# Protocol: finding a chosen formation energy within a set of crystals of 5 elements

This experiment searches 13 crystals of 5 elements for a formation energy of -0.210 eV/atom, allowing 0.030 eV/atom either way. Each candidate is calculated separately with PBE+D3(BJ), using VASP. For each candidate, the table lists the volume per atom obtained in earlier calculations.

| candidate | volume per atom (Å³) |
|---|---|
| Al4B4Sb3AsN4 (P-6m2) | 17.00 |
| Ga3In9Te2Se9S (P31m) | 28.79 |
| Bi4Sb4Te5Se6S (Pm) | 29.20 |
| WMo3Te2Se4S2 (Pm) | 20.45 |
| AlGaIn2TeSe3 (Cm) | 28.20 |
| Bi2Sb2Te2Se3S (R3m) | 28.44 |
| Al6In2Te2Se3S3 (P3m1) | 25.86 |
| W3MoTeSe4S3 (Pm) | 19.45 |
| GeSnBi3SbTe8 (Cm) | 32.09 |
| NbVW2SeS7 (Pm) | 17.74 |
| TaNbW2Se7S (Pm) | 20.23 |
| Li4H4SeSO10 (P1) | 10.59 |
| BiSb3TeSe2S3 (Cm) | 26.24 |

In earlier results for crystals of 5 elements, those with a larger volume per atom mostly also had a higher formation energy. This trend is used to decide which candidate to try next. The first run is for W3MoTeSe4S3 and gives -0.659 eV/atom. The value is too low, so the search turns to a larger volume per atom: Al6In2Te2Se3S3, at 25.86 Å³, gives -0.545 eV/atom. Because the last result falls short of the target, GeSnBi3SbTe8 is taken next for its larger volume per atom of 32.09 Å³. Its result is -0.194 eV/atom. This value satisfies the tolerance, and the search among the crystals stops with this one.